Identification of a crystal with a prescribed transverse speed of sound among crystals that contain nickel

Calculations with PET-OMat-S in UPET 0.3.1 are performed on one candidate at a time to find which of 13 crystals that contain nickel has a transverse speed of sound of 2.96 km/s, within 0.06 km/s. Values of the volume per atom are available from earlier calculations for all candidates and are collected in the table below.

```
candidate    structure  volume per atom (Å³)
Ni2RuSi6        I4/mmm                 13.94
Al6NiRh2Ru3       Cmmm                 13.34
Ni3Ag2Ru5         Cmmm                 13.64
AlCoNi2            R3m                 11.54
Co2NiCu2Ru3       C222                 12.22
NiAuSn          I4/mmm                 17.86
Al5Ni2PtRu2     P4/mmm                 13.24
Mg2Ni           I4/mcm                 17.08
FeNi4Pd2          C2/m                 12.12
Ti4CrFe2Ni         R3m                 13.20
MnCo2Ni           P4mm                 10.84
CdNiTe2           R-3m                 23.35
TiVNiGe         Pmn2_1                 13.93
```

Among crystals that contain nickel, a larger volume per atom has been found in earlier results to go mostly with a lower transverse speed of sound, and the selection was guided accordingly. A value of 1.71 km/s is found for the first candidate, CdNiTe2. The value is too low, and Mg2Ni, having a smaller volume per atom of 17.08 Å³, is therefore examined. It gives 2.87 km/s. The result lies below the target. Accordingly, Ni2RuSi6, whose volume per atom of 13.94 Å³ is smaller, is calculated next and gives 2.65 km/s. For Ni2RuSi6, the result departs from the target rather than approaching it, which shows that the volume per atom does not fully determine the outcome. The search proceeds. To raise the result, a crystal with a smaller volume per atom is selected: Co2NiCu2Ru3 (12.22 Å³). Its calculation yields 2.93 km/s. This crystal is therefore the one that was sought, and the search was concluded after four runs.